Finding the pressure that gives SiC (R3m) a chosen change in volume per atom

The aim is to find the pressure at which SiC (R3m) has a change in volume per atom of -2.5 %, within 0.1 %. Each run is a PBEsol calculation in VASP. A run can be set up at 2, 4, 6 and 8 GPa, but not at any other setting.

At 2 GPa, the first value is -0.9 %. The first run used a setting at one end of the range, and its result was too high. Only settings on one side of it remain. The next run uses 4 GPa and gives -1.7 %. A linear estimate from the last two runs points to about 6.0 GPa. The closest setting on offer is 6 GPa. It gives -2.5 %. That meets the target within the tolerance, so the search finishes with three runs.

The runs above are gathered in one table, in the order of calculation.

```json
[
  {"pressure (GPa)": 2, "change in volume (%)": -0.9},
  {"pressure (GPa)": 4, "change in volume (%)": -1.7},
  {"pressure (GPa)": 6, "change in volume (%)": -2.5}
]
```